Aim: find the share of Sc replaced by Al at which YSc4N5 (Immm) has a band gap of 0.18 eV (tolerance 0.06 eV). Method: PBE, run in VASP 6.6.1. We are restricted to 0, 25, 50, 75 and 100 %. Any other setting cannot be run.

Began at 25 % and got 0.29 eV. The value is too high, but a single run gives no direction. Tried 50 % next and got 0.58 eV. The value moved the wrong way. Switched to the opposite side, 0 %, which gives 0.00 eV. The target of 0.18 eV lies between the results of the neighbouring settings 0 % and 25 %. Both fall outside tolerance, so the search stops here. 25 % is the nearer, at 0.29 eV. A straight line between them meets the target at roughly 16 %.